This entry searches for the pressure at which the Fermi velocity of ScB2 (P6/mmm) is 6.179 ×10⁵ m/s, allowing 0.008 ×10⁵ m/s. AM05 calculations in Elk supply the values. The structures used here come from earlier relaxations with PBE. For reference, the settings that can be run are 0, 3, 6 and 12 GPa. Values in between cannot be computed directly.

At 0 GPa the result is 6.029 ×10⁵ m/s. The starting point was the extreme setting, and the value it produced was too low. Because no setting lies further out, the remaining candidates are all on one side. Running 3 GPa gives 6.070 ×10⁵ m/s. From the last two runs, a linear estimate gives 11.0 GPa. The closest setting available is 12 GPa, and it gives 6.180 ×10⁵ m/s. The target of 6.179 ×10⁵ m/s is now met within the tolerance, so the search ends after three runs.